# Finding the biaxial strain in the (0001) plane that gives AlGa2N3 (R3) a target volume per atom

We looked for the biaxial strain in the (0001) plane that brings the volume per atom of AlGa2N3 (R3) to 11.61 Å³ (tolerance 0.03 Å³), calculating with PBE in VASP. Calculations can only be run at the following settings: -1.2, 0, +1.2 and +2.4 %.

Starting at 0 %, we obtain 11.38 Å³. Stretching a crystal usually gives it more volume, as is well established. With the value too low, the search moves to +1.2 % and obtains 11.59 Å³. Close enough to 11.61 Å³, so the search is complete.